The task is to pick out, from 12 crystals that contain tungsten, one with a density of states near the Fermi level of 0.80 states/eV per atom within 0.03 states/eV per atom. The candidates are calculated singly with LDA in Quantum ESPRESSO. From previous calculations we know the mean nearest-neighbour distance for every candidate. Here they are:

| candidate | mean nearest-neighbour distance (Å) |
|---|---|
| CoCuW (P3_112) | 2.49 |
| WMoN2 (Pnnm) | 2.15 |
| TiWSi4 (F222) | 2.49 |
| TaAlWMo (F-43m) | 2.72 |
| WMoSiGe (Pmm2) | 2.51 |
| TiAlWMo (F-43m) | 2.69 |
| ZrW2 (cubic Laves) | 2.81 |
| WC (WC type) | 2.18 |
| TaCuIr3W (R3m) | 2.53 |
| TaCrWC (P-3m1) | 2.25 |
| WMoC2 (P-3m1) | 2.18 |
| AlCoW (P3_112) | 2.56 |

Previous calculations on crystals that contain tungsten show a pattern: where the mean nearest-neighbour distance is larger, the density of states near the Fermi level is mostly higher as well. This steers our choice.

1. First up is TiAlWMo, with a density of states near the Fermi level of 1.00 states/eV per atom.
2. To bring the value down to the target, we chose a crystal with a smaller mean nearest-neighbour distance, namely TaCuIr3W at 2.53 Å. The result is 0.85 states/eV per atom.
3. That is too high, so we moved to a crystal with a smaller mean nearest-neighbour distance: CoCuW, at 2.49 Å. It gives 0.93 states/eV per atom.
4. Contrary to the rule of thumb, CoCuW took us further from the target. Clearly the mean nearest-neighbour distance doesn't decide everything, and the search goes on. To bring the value down to the target, we chose a crystal with a smaller mean nearest-neighbour distance, namely TaCrWC at 2.25 Å. The result is 0.81 states/eV per atom.

This is the one we were looking for, found after four runs.